Calculations with r2SCAN in VASP 6.6.1 are used to identify, among 10 crystals that contain cobalt, a crystal with a Young's modulus of 222 GPa, within 6 GPa. Candidates are taken one at a time. The table below lists the formation energy of each candidate as obtained in earlier calculations.

```
candidate     structure  formation energy (eV/atom)
MnCo2Ge         Heusler                     -0.3079
CoNi3        Cu3Au type                      0.0180
ZrCo2Si2         I4/mmm                     -0.7688
FeCoRuGe          F-43m                     -0.2143
ZrCo2Sn         Heusler                     -0.4314
CoSiGe           P4/nmm                     -0.2012
Al4GaCo5         P4/mmm                     -0.4970
Ga4Co3Ir          Im-3m                     -0.2462
NbCoSi     half-Heusler                     -0.6416
FeCo2Pb         Heusler                      0.2648
```

In selecting candidates, use was made of the observation that crystals that contain cobalt with a higher formation energy mostly have a lower Young's modulus, according to earlier results.

Al4GaCo5 is calculated first and gives 321 GPa. The result lies above the target, so CoNi3, whose formation energy is higher at 0.0180 eV/atom, is calculated next. It yields 195 GPa. The straight line through the two latest results indicates a formation energy of about -0.0924 eV/atom. Among those left, CoSiGe, at -0.2012 eV/atom, is nearest. It yields 149 GPa. The calculation for CoSiGe moved the result away from the target, in contradiction to the rule of thumb. The formation energy alone does not decide the outcome, and further candidates are calculated. Since the result is too low, ZrCo2Sn is chosen next for its lower formation energy of -0.4314 eV/atom. Its calculated value is 222 GPa. This crystal is therefore the one sought.